This search looked among 14 crystals of space group P6/mmm for one with a mean nearest-neighbour distance of 1.92 Å, within 0.03 Å, calculating one candidate after another with SevenNet-l3i5 in SevenNet.

Known values of the mean atomic mass for the candidates were as follows:

| candidate | mean atomic mass (u) |
|---|---|
| MgBi2 | 147.42 |
| HfB2 | 66.70 |
| ZrIr3B2 | 114.92 |
| NaCu2 | 50.03 |
| LiRu3Si2 | 61.05 |
| NaRu3Si2 | 63.73 |
| SrHfCu10 | 75.13 |
| KAs4IO6 | 46.81 |
| YRh5 | 100.58 |
| MnB2 | 25.52 |
| GdRh5 | 111.97 |
| CaCu5 | 59.63 |
| GdCo5 | 75.32 |
| YB2 | 36.84 |

Among crystals of space group P6/mmm, earlier results had shown that the mean nearest-neighbour distance was mostly larger where the mean atomic mass was higher. The candidates were picked with this in mind.

The calculation for GdCo5, taken first, gave 2.51 Å. Since the value exceeded the target, MnB2, with its lower mean atomic mass of 25.52 u, was taken next, giving 1.90 Å. This was the crystal that was sought, and the search stopped after two runs.